Calculations with PBEsol, carried out in VASP, are used to find the share of Te replaced by Se that brings the lattice parameter a of SnTe (rock salt) to 6.267 Å, within 0.020 Å. Calculations are available only at the following settings: 0, 25, 50, 75 and 100 %.

The search begins at 50 %, with a result of 6.122 Å. This is too low. A single run does not show which way to go, so a second run is made at 75 %. It gives 6.034 Å. The last two runs, joined by a straight line, point to roughly 9 %. 0 % is the closest setting available and yields 6.279 Å. Here the result is close enough to 6.267 Å to fall within the tolerance, which ends the search.